For 11 crystals that contain nitrogen, the elastic constant C12 is not yet known. The crystal that reaches 86 GPa, within 9 GPa, is located by calculating the candidates successively with PBEsol in VASP 6.6.1. Previous calculations have established the formation energy of all candidates. The values are collected in the table that follows.

```json
[
  {"candidate": "Li2AgN (P4/mmm)", "formation energy (eV/atom)": -0.15},
  {"candidate": "TiMoN2 (P-3m1)", "formation energy (eV/atom)": -1.20},
  {"candidate": "LaN (P6_3/mmc)", "formation energy (eV/atom)": -1.36},
  {"candidate": "YInN2 (P4/mmm)", "formation energy (eV/atom)": -0.84},
  {"candidate": "Mg2Sc6N (Fm-3m)", "formation energy (eV/atom)": -0.47},
  {"candidate": "HfCdN2 (P3m1)", "formation energy (eV/atom)": -0.91},
  {"candidate": "Na2AgN (P4/mmm)", "formation energy (eV/atom)": 0.19},
  {"candidate": "Hf2SN2 (P-3m1)", "formation energy (eV/atom)": -1.90},
  {"candidate": "Hf3VN4 (P4/mmm)", "formation energy (eV/atom)": -1.74},
  {"candidate": "Nb6CN2 (P-31m)", "formation energy (eV/atom)": -0.94},
  {"candidate": "HfNbMo2N4 (P3m1)", "formation energy (eV/atom)": -0.97}
]
```

Among crystals that contain nitrogen, a higher formation energy has generally gone together with a lower elastic constant C12 in earlier results, and the search makes use of this.

1. HfNbMo2N4 is calculated first and gives 229 GPa.
2. This is too high, so a crystal with a higher formation energy is taken next: Na2AgN, whose formation energy is 0.19 eV/atom. It gives 5 GPa.
3. According to a linear estimate, a formation energy of approximately −0.23 eV/atom should meet the target. The nearest of the remaining crystals is Li2AgN, whose formation energy is −0.15 eV/atom, and the calculation gives 5 GPa.
4. As the result falls short of the target, the next candidate should have a lower formation energy. YInN2, with −0.84 eV/atom, gives 80 GPa.

The search thus ends with this crystal, whose value matches the target of 86 GPa within the tolerance.